The question here is at which share of As replaced by P the lattice parameter b of GaAlAs2 (Pmn2_1) reaches 8.026 Å, within 0.020 Å. Calculations with PBEsol in Quantum ESPRESSO are used to answer it. Calculations are available only at the following settings: 0, 25, 50, 75 and 100 %.

The search opens with a run at 100 %, which gives 7.717 Å. The opening run was placed at the edge of the range of settings. Its result fell short of the target, which leaves only the settings on one side to explore. Moving to 50 % gives 7.869 Å. Since the last step helped but fell short, we take a further step to 0 %, which gives 8.030 Å. This is close enough to 8.026 Å to end the search, which took three runs in total.